Calculations with LDA in SIESTA 5.4.2 are used to find the biaxial strain in the (001) plane that gives Ni3IrSi2Ge2 (Pm) a mean nearest-neighbour distance of 2.314 Å, with a tolerance of 0.001 Å. Runs are available at 0, +1, +2 and +3 % and at no intermediate or further settings.

At 0 %, the first calculation gives 2.307 Å. The result so far is too low. Since stretching a crystal usually moves its atoms apart, the next run used +1 %, which gave 2.314 Å. This is sufficiently close to the target of 2.314 Å, so the search ends after two runs.